Among 9 crystals that contain tellurium, one with a mean nearest-neighbour distance of 2.6518 Å within 0.0100 Å is the goal. We compute the mean nearest-neighbour distance candidate by candidate with PET-OMat-S in UPET. We already know the mean atomic mass of every candidate and list it below.

| candidate | structure | mean atomic mass (u) |
|---|---|---|
| AlGa2In5Te8 | C2 | 110 |
| ZnPb4Te3S2 | Cm | 134 |
| CdSnTeSe | R3m | 109 |
| MgCuTe2 | P3m1 | 86 |
| BaTeCNCl | P2_1/m | 65 |
| MgZn3Te4 | P3m1 | 91 |
| Ag3BiTe4 | C2/m | 130 |
| Zn2Hg2TeS3 | P3m1 | 94 |
| Cd2TeS | P6_3mc | 96 |

Earlier results indicate that, within crystals that contain tellurium, the mean nearest-neighbour distance is mostly larger where the mean atomic mass is higher. This trend guides the selection.

The search starts with Ag3BiTe4, whose mean nearest-neighbour distance comes out at 2.8689 Å. That is too high, so the next candidate has a lower mean atomic mass: AlGa2In5Te8, at 110 u. It gives 2.8259 Å. The value lies above the target, and Cd2TeS, with a lower mean atomic mass of 96 u, comes next. The calculation yields 2.6480 Å. This meets the target of 2.6518 Å, so this crystal is the one sought.